This report covers a search among 15 crystals that contain arsenic for a band gap of 2.756 eV within 0.080 eV. Each candidate is calculated separately with PBEsol0 in VASP 6.6.1. Prior to these calculations, all structures had been relaxed with PBEsol. Values of mean atomic mass, available for all candidates, are given in the following table.

| candidate | structure | mean atomic mass (u) |
|---|---|---|
| Al2AsP | Pmc2_1 | 40.0 |
| GaInAsP | R3m | 72.6 |
| Ga5Sb3AsP | R3m | 82.0 |
| Al7InSb7As | Cm | 76.9 |
| Al2In6Sb7As | Cm | 104.4 |
| Na2Mg2SbAs | Pccm | 48.5 |
| CaCdAsCl | P-6m2 | 65.7 |
| Ga4InAs5 | I-4 | 76.8 |
| Si3GeAs4SeO | P1 | 55.2 |
| InAs | zinc blende | 94.9 |
| GaAs | zinc blende | 72.3 |
| Ge3As4 | P31c | 73.9 |
| GaAs | wurtzite | 72.3 |
| In3SbAsP | Imm2 | 95.4 |
| AlAs | zinc blende | 51.0 |

The choice of candidates follows a trend seen earlier for crystals that contain arsenic. Where the mean atomic mass is higher, the band gap is mostly smaller.

The first candidate is GaAs (zinc blende). Its band gap comes out as 2.062 eV. The result is too low. AlAs, with a lower mean atomic mass (51.0 u), follows and gives 2.746 eV. AlAs meets the target with 2.746 eV, after two runs.